**Finding the strain along [110] under uniaxial stress that gives BeSe (zinc blende) a chosen longitudinal speed of sound**

The task is to find the strain along [110] under uniaxial stress that brings the longitudinal speed of sound of BeSe (zinc blende) to 5.956 km/s, within 0.007 km/s. Each run is a PBEsol calculation in Quantum ESPRESSO. Runs are available only at -2.4, -1.2, 0, +1.2 and +2.4 %.

First run: at 0 %, the result is 5.920 km/s. The value lies below the target. One point does not fix the direction. So we try -1.2 % next, which gives 5.953 km/s. This falls within the tolerance. No further runs are needed.